## Which share of Nb replaced by V gives Nb4N5 (I4/m) the wanted lattice parameter a

At what share of Nb replaced by V does the lattice parameter a of Nb4N5 (I4/m) reach 6.38 Å, within 0.02 Å? Calculations with r2SCAN in VASP answer this. Runs are available only at 0, 25, 50, 75 and 100 %.

Starting at 0 % gives a value of 6.88 Å. The search began at the end of the range. That first value was too high. So the remaining settings all lie on one side. Next comes 25 %, which gives 6.79 Å. Still short of the target, though the last step helped. The search goes on to 50 %. There the value is 6.69 Å. The last change moved the value the right way. Going further, to 100 %, gives 6.39 Å. The target is met at 100 %, where the value is 6.39 Å.